Consider Si (diamond). Calculations with LDA in GPAW are used to find the thickness of a hydrogen-capped film with (110) faces at which its electron affinity equals 3.90 eV, to within 0.04 eV. In this exercise the calculations can be carried out only at the settings 3.8, 5.8, 7.7 and 9.6 Å, so the answer must be chosen from among these values.

The first run, at 3.8 Å, gives 3.17 eV. The value from the first run, made at an extreme setting, is too low. Because no setting lies further out on that side, the search must turn toward the others, and the next run, with 5.8 Å, gives 3.58 eV.

The last step went the right way but not far enough, so we continue further to 7.7 Å. This gives 3.77 eV. The value moved the right way, though not far enough. A run further on, at 9.6 Å, gives 3.87 eV. Since this is close enough to the target of 3.90 eV, no further runs are needed.